# Which of the crystals of three elements has the wanted mean nearest-neighbour distance: work so far

The question is which of 13 crystals of three elements has a mean nearest-neighbour distance of 2.5821 Å, within 0.0100 Å. We calculate the mean nearest-neighbour distance with EAM in LAMMPS 22 Jul 2025, one candidate at a time.

The mean atomic mass is already known for each candidate and is listed in the table below.

\begin{tabular}{lr}
\hline
candidate & mean atomic mass (u) \\
\hline
AgAu2Pt3 (C2) & 181.2 \\
NiAgW2 (Pmmm) & 133.6 \\
Fe3Co4Pd (Pm) & 63.7 \\
Fe8Co7Pt (P4/mmm) & 65.9 \\
Ta2W3Mo (Cmm2) & 168.2 \\
Co2NiAg (P4mm) & 71.1 \\
CoAgAu2 (C2/m) & 140.2 \\
ZrAlFe4 (F-43m) & 56.9 \\
Fe2CoNi (R-3m) & 57.3 \\
TaCo6Mo (P4/mmm) & 78.8 \\
FeCo2Pd (Pmm2) & 70.0 \\
Cu4AgPt (Pm) & 92.9 \\
Fe12PdPt3 (I4/mmm) & 85.1 \\
\hline
\end{tabular}

Within crystals of three elements, earlier results link a higher mean atomic mass to a larger mean nearest-neighbour distance in most cases. This relation shapes the choice of candidates.

Our first calculation was for ZrAlFe4. Its mean nearest-neighbour distance is 2.5671 Å.

Since the value is too low, we picked Fe3Co4Pd, which has a higher mean atomic mass of 63.7 u. The result is 2.4438 Å.

This is a step away from the target. Fe3Co4Pd does not follow the rule of thumb, so the mean atomic mass cannot be the whole story. Since the value is too low, we picked CoAgAu2, which has a higher mean atomic mass of 140.2 u. The result is 2.7220 Å.

Drawing a straight line through the last two results, we expect the target at a mean atomic mass of roughly 101.7 u. Cu4AgPt, with 92.9 u, is the nearest remaining candidate and gives 2.5812 Å.

This is within the tolerance, so this crystal is the one sought.